### Films with (0001) faces: locating a target surface energy

We seek, among 12 films with (0001) faces, a crystal whose surface energy is 0.541 J/m² to within 0.060 J/m². Each candidate is calculated in turn using r2SCAN in VASP.

The table lists the mean nearest-neighbour distance of every candidate, taken from earlier calculations.

```
candidate      crystal structure    film  mean nearest-neighbour distance (Å)
Si3N4(0001)               P6_3/m   7.3 Å                                1.673
MgSiO3(0001)                 R-3  13.7 Å                                1.806
TaGe2(0001)               P6_222   6.7 Å                                2.626
Li(0001)                    R-3m  14.9 Å                                3.031
Sr3CrN3(0001)             P6_3/m  10.4 Å                                2.111
Ag(0001)                P6_3/mmc  11.7 Å                                2.895
Ti3Pb(0001)             P6_3/mmc   4.7 Å                                2.780
ZnAg3(0001)             P6_3/mmc   4.6 Å                                2.789
Zr2HfS6(0001)              P-3m1   8.7 Å                                2.565
BaPb3(0001)                 R-3m  14.3 Å                                3.370
Sc2O3(0001)                 R-3c   9.6 Å                                2.031
AgAu2(0001)            CdI2 type  14.1 Å                                2.893
```

The choice is guided by a trend seen in earlier results for films with (0001) faces: a larger mean nearest-neighbour distance mostly comes with a lower surface energy.

Start with Sc2O3(0001). The result is 1.499 J/m². The result exceeds the target. We therefore choose Ti3Pb(0001), whose mean nearest-neighbour distance is larger (2.780 Å), and obtain 1.453 J/m². The value exceeds the target, so the choice moves to a larger mean nearest-neighbour distance. Li(0001) (3.031 Å) gives 0.549 J/m². The result meets the target of 0.541 J/m², so this is the crystal that was looked for.